We are looking for a crystal among 12 crystals of space group R3m with a minimum direct gap of 0.78 eV, give or take 0.10 eV. Each candidate is calculated in turn with r2SCAN+rVV10 in VASP.

Here is the mean nearest-neighbour distance of each candidate, taken from earlier calculations.

| candidate | mean nearest-neighbour distance (Å) |
|---|---|
| Ga2CS | 2.06 |
| Al2SbAs | 2.51 |
| WSe2 | 2.53 |
| ScGaN2 | 1.99 |
| WTe2 | 2.72 |
| Mg2PBr | 2.48 |
| As2Te2S | 2.73 |
| ZnSnO3 | 2.03 |
| BiSbSe3 | 2.86 |
| CaTiO3 | 2.00 |
| GeBi2Se4 | 2.82 |
| Al2SeS | 2.38 |

Among crystals of space group R3m, a larger mean nearest-neighbour distance has mostly gone together with a smaller minimum direct gap in earlier results, which helps guide the choice here. The first candidate, BiSbSe3, gives 0.36 eV. Since that falls short, we go for a smaller mean nearest-neighbour distance. WTe2, with a mean nearest-neighbour distance of 2.72 Å, gives 1.17 eV. Drawing a straight line through the last two points, the target should be near a mean nearest-neighbour distance of 2.79 Å. We take GeBi2Se4 (2.82 Å), the nearest one left, and get 0.40 eV. A straight line through the last two results puts the target at a mean nearest-neighbour distance of about 2.77 Å. Of the candidates left, As2Te2S comes nearest (2.73 Å), and it gives 0.75 eV. The result falls inside the tolerance, so this crystal is the one we were after.